I want the biaxial strain in the (0001) plane at which the mean nearest-neighbour distance of MgZn4CuO6 (P3m1) reaches 1.9771 Å, within 0.0020 Å. I calculate it with MACE-MPA-0 in MACE 0.3.16. Runs are possible at -3, -1.5, 0, +1.5 and +3 % only.

Starting point 0 %. Result: 1.9883 Å.

Current result: too high. Because stretching a crystal usually moves its atoms apart, the next setting is −1.5 %. It gives 1.9784 Å.

That is within the tolerance, so I stop here.